# Finding the biaxial strain in the (001) plane that gives Ba2TiPbO6 (Fm-3m) the wanted density

The aim here is to find the biaxial strain in the (001) plane at which the density of Ba2TiPbO6 (Fm-3m) reaches 7.73 g/cm³, within 0.02 g/cm³. The calculations use PBEsol in Quantum ESPRESSO. Only the settings -3.6, -2.4, -1.2 and 0 % were available for the calculations.

The search begins at 0 %, with a result of 7.43 g/cm³. The value so far is too low. Since stretching a crystal usually lowers its density, the next setting should lie on the side that corrects this, so we try -2.4 %, which gives 7.66 g/cm³. From the last two runs, a linear estimate gives about -3.1 %. We take the nearest available setting, -3.6 %, and obtain 7.78 g/cm³. The settings -3.6 % and -2.4 % are neighbours, and the target of 7.73 g/cm³ lies between their results, yet neither result falls within the tolerance. The closer of the two is -3.6 %, with 7.78 g/cm³. A straight line between the two results reaches 7.73 g/cm³ at about -3.1 %.